Runs with r2SCAN in GPAW are used to find the biaxial strain in the (001) plane at which TiRh (P4/mmm) reaches an in-plane stress of -2.054 GPa. A deviation of up to 0.400 GPa is accepted. Calculations can be done for -2, -1, +1 and +2 % and for no other setting.

First run: at +2 %, the value is 2.379 GPa.

The current value is too high. The next setting follows from physics, because more stretching needs more tensile stress. We choose -1 %. It yields -2.300 GPa. This falls within the tolerance of the target value, -2.054 GPa. The search ends after two runs.